Using the unnamed code with PBEsol, we determined which strain along [0001] under uniaxial stress brings the transverse strain of Co2Ni2PdPt (P3m1) to -0.350 %, allowing a deviation of 0.040 %. Runs are available at -1.6, -0.8, +0.8 and +1.6 % and at no other settings.

At +0.8 %, the calculated value is -0.187 %. Because a crystal that is stretched in one direction usually shrinks across it, a result that is too high points towards +1.6 %. The calculation at that setting gives -0.362 %. This meets the target within the tolerance, and the search is therefore complete.